Which of 9 crystals that contain oxygen has an effective electron mass of 0.610 mₑ, within 0.020 mₑ? This was determined by calculating the effective electron mass of one candidate at a time in PySCF 2.15.1 with WC. All structures were relaxed with r2SCAN before these calculations were carried out. For each candidate, band gap is already known from earlier calculations and is listed here:

| candidate | band gap (eV) |
|---|---|
| Sr2SiGeO6 (P4/mmm) | 1.03 |
| HfSnO3 (R3m) | 2.64 |
| Hf2SiSnO8 (I-4m2) | 3.62 |
| HfO2 (fluorite) | 3.96 |
| HfGeO3 (R3m) | 3.55 |
| HfGeO3 (cubic perovskite) | 1.44 |
| HfSnO3 (cubic perovskite) | 1.72 |
| SrHfO3 (cubic perovskite) | 3.67 |
| HfPbO3 (cubic perovskite) | 2.38 |

The choice was guided by a trend seen in earlier results for crystals that contain oxygen: a larger band gap mostly comes with a larger effective electron mass.

A first calculation for HfO2 yields 0.789 mₑ. The value is too high. A candidate with a smaller band gap, HfSnO3 (R3m) at 2.64 eV, was calculated next and yields 0.377 mₑ. A straight line through the last two results puts the target at a band gap of about 3.39 eV. Of the remaining candidates, HfGeO3 (R3m) comes nearest (3.55 eV), and it gives 0.624 mₑ. This crystal is thus the one that was sought, found after three runs.